Using the unnamed code with r2SCAN, runs at several settings were made to find the biaxial strain in the (001) plane at which the mean nearest-neighbour distance of NbMnAlCo (F-43m) is 2.542 Å, within 0.001 Å. Only the settings -1.5, -1, -0.5 and 0 % were available for the runs.

The first run, at -1 %, gives 2.547 Å. It is known that stretching a crystal usually moves its atoms apart. As the current value was too high, this pointed towards -1.5 %, and that run returned 2.542 Å. Since this result lies within the tolerance, the search was complete after two runs.